### Search over biaxial strain in the (0001) plane for the strain normal to the plane of VSn4SeS9 (P3m1)

Goal: find the biaxial strain in the (0001) plane at which the strain normal to the plane of VSn4SeS9 (P3m1) reaches -1.233 %, within 0.200 %. Calculated with PBE+D3(BJ) in VASP 6.6.1. We can compute at -2.4, -1.2, +1.2 and +2.4 % and at no other settings.

Initial setting -1.2 %. Got 1.048 %. Value too high at this point. A crystal that is stretched in a plane usually gets thinner across it, so we try +2.4 % next. The run gives -2.594 %. A line through the last two points hits the target near +1.1 %. Closest option is +1.2 %. Got -1.264 %. This meets the target of -1.233 %. Done after three runs.